Here we search for the biaxial strain in the (11-20) plane at which the maximum zone-centre phonon frequency without LO shift of AlInSbP (P3m1) equals 396.63 cm⁻¹ to within 0.90 cm⁻¹, using PBEsol in VASP. The settings we can compute are limited to 0, +0.75, +1.5 and +2.25 %.

At 0 %, the first run gives 402.32 cm⁻¹. A first run at the outermost setting gave a value that was too high. The only way to go from there is toward the other end, so we tried +1.5 % next and got 390.91 cm⁻¹.

A straight line through the last two runs reaches the target at about +0.75 %. The nearest available setting is +0.75 %, which gives 396.25 cm⁻¹. That falls within the tolerance, which finishes the search after three runs.